We run the unnamed code with PBE on ZrRuSi (P-62m) and change the share of Ru replaced by W until the lattice parameter a lands on 6.72 Å, within 0.02 Å. The settings we can actually compute are 0, 33.3, 66.7 and 100 %, and that is the full list.

The first run, at 33.3 %, gives 6.93 Å.

We need a lower value but can't tell the direction from one run, so we check 100 %. It gives 7.07 Å.

We move away from the target with that step. So we turn around and try 0 %, which gives 6.71 Å.

We now hit 6.72 Å within the tolerance, which finishes the search after three runs.

Interpolating between our runs, exactly 6.72 Å lies at about 1.5 %.